# Target mean nearest-neighbour distance of TaNbO5 (C2/m): scan over pressure

The question was at which pressure the mean nearest-neighbour distance of TaNbO5 (C2/m) would come to 1.9114 Å, with a tolerance of 0.0010 Å. Calculations with PBEsol in VASP were used to answer it. Calculations were possible only at 0, 2, 4 and 6 GPa, so the search was restricted to these settings.

The first run, at 0 GPa, gave 1.9253 Å. Because pressure usually brings the atoms closer together, a value that was too high pointed towards 2 GPa. The run at 2 GPa gave 1.9194 Å. A straight line through the last two runs reached the target at about 4.7 GPa. The nearest available setting was 4 GPa, which gave 1.9119 Å. This was close enough to the target, and we stopped the search at that point.